This entry searches 9 crystals that contain titanium for one with a phonon-limited resistivity at 300 K of 13.2 μΩ cm, within 1.0 μΩ cm. Each candidate is calculated in turn with r2SCAN in the unnamed code.

The table below lists the Drude plasma energy of each candidate, taken from earlier calculations.

| candidate | structure | Drude plasma energy (eV) |
|---|---|---|
| Ti2AlC | R-3m | 3.751 |
| Ti3Ru2W | P4/mmm | 5.599 |
| TiCuMo | P4/nmm | 4.604 |
| ZrTiSi | P4/nmm | 3.713 |
| TiTa2W | Heusler | 7.528 |
| TiCu4Ir | F-43m | 3.206 |
| Ti2AlMo | Heusler | 3.553 |
| ZrTiC2 | P4/mmm | 3.329 |
| Ti2C | R-3m | 3.762 |

For crystals that contain titanium, earlier results point to a simple pattern: the Drude plasma energy and the phonon-limited resistivity at 300 K tend to move in opposite directions. A higher Drude plasma energy mostly means a lower phonon-limited resistivity at 300 K, and the choice follows from that. The search starts with Ti2AlMo, which gives 35.4 μΩ cm. That is too high, so the next candidate has a higher Drude plasma energy: Ti3Ru2W, with 5.599 eV. It gives 11.2 μΩ cm. Too low. Moving to a lower Drude plasma energy, the next choice is TiCuMo (4.604 eV), which yields 13.0 μΩ cm. That matches 13.2 μΩ cm within the tolerance, so this crystal is the one sought, found after three runs.